We search 9 crystals that contain aluminium for one with a minimum direct gap of 0.579 eV to within 0.050 eV, computing each candidate in turn with RPBE in GPAW. The table lists the mean nearest-neighbour distance for every candidate, taken from previous calculations.

```json
[
  {"candidate": "AlGa2As3 (I-4m2)", "mean nearest-neighbour distance (Å)": 2.51},
  {"candidate": "AlAs (wurtzite)", "mean nearest-neighbour distance (Å)": 2.50},
  {"candidate": "AlGa2As2P (Imm2)", "mean nearest-neighbour distance (Å)": 2.45},
  {"candidate": "Al2InSb3 (I-4m2)", "mean nearest-neighbour distance (Å)": 2.75},
  {"candidate": "AlGa2N3 (I-4m2)", "mean nearest-neighbour distance (Å)": 1.96},
  {"candidate": "AlInCu2O4 (P-3m1)", "mean nearest-neighbour distance (Å)": 1.95},
  {"candidate": "AlGa2P3 (I-4m2)", "mean nearest-neighbour distance (Å)": 2.41},
  {"candidate": "AlAs (zinc blende)", "mean nearest-neighbour distance (Å)": 2.50},
  {"candidate": "InAlN2 (P3m1)", "mean nearest-neighbour distance (Å)": 1.98}
]
```

For crystals that contain aluminium, a smaller minimum direct gap has mostly been found together with a larger mean nearest-neighbour distance, and the selection relies on this.

The first candidate is AlGa2As2P, with a minimum direct gap of 0.969 eV.

This is too high, so a crystal with a larger mean nearest-neighbour distance follows: Al2InSb3, with 2.75 Å. It gives 0.524 eV.

Too low: the next candidate needs a smaller mean nearest-neighbour distance. AlGa2As3, at 2.51 Å, yields 0.554 eV.

With the target of 0.579 eV met, this crystal is the one sought, found after three runs.